This search looked for the strain along [010] under uniaxial stress that brought the band gap of Ge2N2O (Imm2) to 2.745 eV, with a tolerance of 0.020 eV, using PBE+D3 in CP2K. Only the settings -3, -1.5, 0, +1.5 and +3 % were available for the runs.

The first run, at 0 %, gave 2.595 eV. The result was too low. With only one point, the direction was unknown, so −1.5 % was tried next, and it gave 2.672 eV. The last two runs, joined by a straight line, pointed to about −2.9 %. At −3 %, the closest available setting, the result was 2.733 eV. This was within the tolerance of the target, and the search ended after three runs.